Using VASP with mBJ, we change the shear strain between [110] and [001] for In2AsP (P-4m2) until its band gap lies within 0.007 eV of 0.975 eV. Geometries come from an earlier relaxation with PBEsol. You can run the calculation at 0, +1.2, +2.4 and +3.6 %, but at no other setting.

The first run, at 0 %, gives 1.102 eV. The first run used an end setting of the range and its result was too high, so only settings on one side remain. The next is +1.2 %, which gives 1.073 eV. The value moved toward the target without reaching it. Going further, to +2.4 %, gives 1.026 eV. A linear estimate based on the last two runs gives about +3.7 %. The closest setting available is +3.6 %, with 0.971 eV. The result is close enough to 0.975 eV, and the search ends here.